## Pressure required for a target lattice parameter c in W2Se3S (P-3m1)

The aim is to find the pressure at which the lattice parameter c of W2Se3S (P-3m1) reaches 25.0826 Å, within 0.0200 Å. This is determined from PBE+D3(BJ) calculations in GPAW. The available settings are limited to 0, 0.5, 1 and 1.5 GPa.

A first run at 0 GPa yields 25.2283 Å. The value so far is too high. Since pressure usually shortens the lattice parameters, the next setting is 0.5 GPa, which gives 25.0738 Å. This run is within the tolerance. No further settings are tried. Exactly 25.0826 Å would correspond to about 0.472 GPa, by interpolation between runs.